To find which of 9 films with (11-20) faces reaches a surface energy of 2.33 J/m² within 0.03 J/m², the candidates are calculated one after another with UPET at the PET-MAD-S 1.6+D3(BJ) level. The mean nearest-neighbour distance of each candidate is known from earlier calculations and is listed in the following table.

\begin{tabular}{lrrr}
\hline
candidate & crystal structure & film & mean nearest-neighbour distance (Å) \\
\hline
AlInSbAs(11-20) & P3m1 & 17.3 Å & 2.54 \\
NaSnN(11-20) & P6\_3mc & 6.6 Å & 2.14 \\
K5Br2Cl3(11-20) & R-3m & 9.0 Å & 3.08 \\
AlGaInAs3(11-20) & P3m1 & 4.2 Å & 2.43 \\
Zn2TeS(11-20) & R3m & 6.2 Å & 2.36 \\
Al3GaAsP3(11-20) & R3m & 9.7 Å & 2.35 \\
CdHgTeS(11-20) & R3m & 8.7 Å & 2.58 \\
Al4C3(11-20) & R-3m & 5.0 Å & 1.93 \\
Al3GaSb4(11-20) & R3m & 6.6 Å & 2.64 \\
\hline
\end{tabular}

Earlier results for films with (11-20) faces point to a common trend: where the mean nearest-neighbour distance is larger, the surface energy is mostly lower. This relation guided the choice of candidates. The first candidate is Zn2TeS(11-20), whose surface energy comes out as 0.50 J/m². Since the target is undershot, the next candidate is Al4C3(11-20), whose mean nearest-neighbour distance is smaller at 1.93 Å, and it returns 2.31 J/m². This value matches the target of 2.33 J/m² within the tolerance, so this crystal is the one sought.